Searching among films that contain aluminium for a target ionisation energy

The search covers 12 films that contain aluminium, of which one with an ionisation energy of 5.63 eV, to within 0.03 eV, is required. Each candidate is calculated individually with PBE+D3(BJ) in VASP. Relaxation of the crystal structures was carried out in advance with PBEsol. The table below lists the band gap of each candidate, taken from earlier calculations.

| candidate | crystal structure | film | band gap (eV) |
|---|---|---|---|
| AlP(10-10) | wurtzite | 16.7 Å | 1.809 |
| AlInO3(10-10) | P6_3/mmc | 11.3 Å | 1.355 |
| Al2BSbAs2(100) | Imm2 | 3.9 Å | 1.562 |
| Al2GaP3(010) | Imm2 | 17.4 Å | 1.146 |
| Al3GaInAs5(100) | Imm2 | 8.1 Å | 0.920 |
| AlIn2Sb2P(010) | Cm | 6.6 Å | 0.315 |
| Al2SbP(11-20) | P3m1 | 6.1 Å | 0.508 |
| AlIn2As3(100) | Imm2 | 6.3 Å | 0.402 |
| AlN(10-10) | wurtzite | 13.5 Å | 2.740 |
| Na3AlP2(001) | Ibam | 4.5 Å | 0.722 |
| AlGaInAs3(11-20) | P3m1 | 6.2 Å | 0.340 |
| Al2InP3(11-20) | P3m1 | 7.9 Å | 1.397 |

Among films that contain aluminium, a larger band gap has in earlier results mostly gone together with a higher ionisation energy. The search draws on this tendency. The search begins with Na3AlP2(001), whose ionisation energy is calculated to be 2.88 eV. The result lies below the target. A candidate with a larger band gap is therefore selected, namely AlN(10-10), at 2.740 eV, and its calculation yields 5.64 eV. This identifies the crystal sought, and the search concludes after two runs.